At which biaxial strain in the (001) plane does the density of MgZnAl4O8 (F-43m) reach 4.018 g/cm³, within 0.006 g/cm³? I answer this question with PET-OMAD-S calculations in UPET 0.3.1. For this question, I am limited to 0, +1.2, +2.4 and +3.6 %.

The first run, at +2.4 %, gives 3.985 g/cm³. My result is too low at this point. Since stretching a crystal usually lowers its density, the next setting should be +1.2 %. It gives 4.021 g/cm³. That is close enough to the target of 4.018 g/cm³, and I stop after two runs.